Locating a required bulk modulus among crystals that contain strontium

The question is which of 11 crystals that contain strontium has a bulk modulus of 196 GPa, within 6 GPa. The bulk modulus is calculated for one candidate at a time with r2SCAN in VASP. The formation energy of each candidate is known from earlier calculations and is listed below.

| candidate | formation energy (eV/atom) |
|---|---|
| SrAlGeH (P3m1) | -0.62 |
| SrIn2 (P6/mmm) | -0.54 |
| SrNb2PbO6 (Fm-3m) | -2.69 |
| SrHfO3 (cubic perovskite) | -3.72 |
| SrCd2P2 (P-3m1) | -0.74 |
| SrGe2PbO6 (Fm-3m) | -2.00 |
| SrHg2 (P6/mmm) | -0.56 |
| SrCuO2 (P4/mmm) | -1.95 |
| BaSrAgSbO6 (I-4) | -1.96 |
| SrSi2 (P4_132) | -0.42 |
| SrPt2O6 (P-31m) | -1.15 |

Earlier results for crystals that contain strontium show that those with a higher formation energy mostly have a lower bulk modulus. This guides the choice of candidates. The search starts with SrSi2, for which the calculation gives 63 GPa. Since the value falls short of the target, the next candidate should have a lower formation energy. The calculation for SrNb2PbO6, whose formation energy is -2.69 eV/atom, gives 192 GPa. The result matches the target of 196 GPa within the tolerance, so this crystal is the one sought, found after two runs.